Using SevenNet-0 in SevenNet, we calculate the volume per atom of 13 crystals that contain oxygen one at a time until we find one at 12.4 Å³, within 0.2 Å³.

The candidates and their known mean atomic mass are listed in the table.

| candidate | mean atomic mass (u) |
|---|---|
| LaTaO4 (Cmmm) | 63.98 |
| TaGaO4 (Cmc2_1) | 52.44 |
| ZrHf3O8 (P2/m) | 62.89 |
| ZrTi2GeO8 (I-4m2) | 32.30 |
| MgZnO2 (Pmn2_1) | 30.42 |
| Sr2SiO4 (I4/mmm) | 38.19 |
| CeIn2PbO6 (R32) | 67.30 |
| NaLaHfNbO6 (F-43m) | 52.93 |
| Ba2HfTiO6 (P4mm) | 59.70 |
| Al2In2SiO8 (C2/m) | 33.82 |
| Sc2ZrPbO6 (R32) | 48.43 |
| NaLiMgC2O6 (R3) | 15.84 |
| SiGe2SnO8 (P3) | 35.00 |

We let earlier results guide the search. For crystals that contain oxygen, those with a higher mean atomic mass have mostly shown a larger volume per atom.

For the first candidate, Ba2HfTiO6, the result is 14.2 Å³. That is too high, so the next candidate should have a lower mean atomic mass. We chose Sc2ZrPbO6, whose mean atomic mass is 48.43 u, and it gives 13.2 Å³. From a linear estimate through the last two points, the target corresponds to a mean atomic mass near 39.41 u. The closest candidate left is Sr2SiO4, at 38.19 u, which yields 12.3 Å³. This is within the tolerance, so this crystal is the one sought.